## The formation energy of crystals that contain gallium and the search for a target value

The task here is to find, among 15 crystals that contain gallium, a crystal whose formation energy is −0.4750 eV/atom within 0.0700 eV/atom. Each candidate is calculated in turn with PBEsol in SIESTA. As a starting point, earlier calculations supply the volume per atom of each candidate, summarised below.

```json
[
  {"candidate": "Ga2HgS4", "structure": "P1", "volume per atom (Å³)": 21.723},
  {"candidate": "GaIn5P6", "structure": "P3m1", "volume per atom (Å³)": 24.958},
  {"candidate": "AlGa7C2O8", "structure": "P1", "volume per atom (Å³)": 13.729},
  {"candidate": "YSc4GaN6", "structure": "P4mm", "volume per atom (Å³)": 11.632},
  {"candidate": "TaGa", "structure": "Cmmm", "volume per atom (Å³)": 16.205},
  {"candidate": "Ga2SbAs", "structure": "P3m1", "volume per atom (Å³)": 26.020},
  {"candidate": "Ga4InSb3P2", "structure": "R3m", "volume per atom (Å³)": 26.568},
  {"candidate": "Ga5InAs5P", "structure": "P1", "volume per atom (Å³)": 23.566},
  {"candidate": "ZnGa3N4", "structure": "P-43m", "volume per atom (Å³)": 11.566},
  {"candidate": "GaBSbAs", "structure": "P3m1", "volume per atom (Å³)": 19.891},
  {"candidate": "BeGaPt2", "structure": "Heusler", "volume per atom (Å³)": 13.184},
  {"candidate": "Al2GaP3", "structure": "I-4m2", "volume per atom (Å³)": 20.648},
  {"candidate": "Sc3GaO", "structure": "Pm-3m", "volume per atom (Å³)": 16.061},
  {"candidate": "GaCuTeS", "structure": "Amm2", "volume per atom (Å³)": 22.835},
  {"candidate": "Al5Ga2", "structure": "C2/m", "volume per atom (Å³)": 16.475}
]
```

For crystals that contain gallium, earlier results indicate that the formation energy is mostly higher where the volume per atom is larger. The choice of candidates follows this trend.

For GaCuTeS, the first candidate, the calculation yields −0.2967 eV/atom.

We are above the target, so a crystal with a smaller volume per atom comes next. For Al2GaP3, with 20.648 Å³, the value is −0.5167 eV/atom.

This value lies within the tolerance of the target, so this crystal is the one we were looking for.